Search over share of As replaced by Sb for SnAs (rock salt), target lattice parameter a 4.20 Å within 0.01 Å, using PBE in VASP 6.6.1. Choice of setting is restricted to 0, 33.3, 66.7 and 100 %.

Start at 100 %, giving 4.37 Å.
Since the first run already sat at an end of the range and came out too high, the search can only move the other way. 33.3 % gives 4.20 Å.
That meets the target of 4.20 Å within tolerance after two runs. Search complete.